**Which biaxial strain in the (001) plane brings MnSi (P2_13) to the target mean nearest-neighbour distance?**

The aim is to find the biaxial strain in the (001) plane at which MnSi (P2_13) reaches a mean nearest-neighbour distance of 2.2787 Å, to within 0.0010 Å. We use PET-OMat-S calculations, run in UPET. We can only run the calculation at -1, -0.5, 0, +0.5 and +1 %.

Our first run is at 0 % and gives 2.2897 Å. So far the result is too high. We know that stretching a crystal usually moves its atoms apart, and that points the search toward -0.5 %. The run with -0.5 % gave 2.2843 Å. A straight line through the last two runs reaches the target at about -1.02 %. The nearest available setting is -1 %, which gives 2.2790 Å. We have our answer: -1 %, with a result of 2.2790 Å. That took three runs.